**Worked example: finding the share of Cl replaced by I at which NaCl (rock salt) reaches a chosen transverse speed of sound**

Let us find the share of Cl replaced by I at which NaCl (rock salt) reaches a transverse speed of sound of 1.71 km/s, to within 0.05 km/s. We try settings one at a time, calculating each with Quantum ESPRESSO at the PBEsol level. The available settings are limited to 0, 25, 50, 75 and 100 %.

The first run, at 50 %, gives 1.87 km/s. That is too high. From one run we cannot tell which way to go, so we try 100 % next. It gives 1.55 km/s. A straight line through the last two runs reaches the target at about 75 %. The nearest available setting is 75 %, and it gives 1.69 km/s. The result falls within the tolerance, so the search is finished after three runs.